### Selection of sheets that contain selenium with a given net spin moment per atom

Among 8 sheets that contain selenium, a crystal with a net spin moment per atom within 0.020 μB of 0.162 μB is sought. Each candidate is calculated in turn with PW91, using FLEUR. All calculations start from structures relaxed with PBE.

Values of the density of states near the Fermi level for all candidates were available from earlier calculations and are collected below.

```
candidate  DOS within 0.2 eV of the Fermi level (states/eV per atom)
VSnSe4                                                           0.5
HfVSe2S2                                                         0.4
VSn2Se6                                                          0.5
ReW2SeS5                                                         0.5
CoCuTeSe                                                         0.9
CoNiTeSe                                                         0.9
Hf2VSe6                                                          0.5
ZrVSe4                                                           0.5
```

For sheets that contain selenium, earlier results indicate that the net spin moment per atom is mostly larger where the density of states near the Fermi level is higher. The choice of candidates follows this. For the first candidate, CoCuTeSe, the net spin moment per atom comes out as 0.625 μB. Above the target, the search moves to a lower density of states near the Fermi level and takes VSnSe4 (0.5 states/eV per atom). This gives 0.158 μB. The crystal matches the target value 0.162 μB within the tolerance, which ends the search.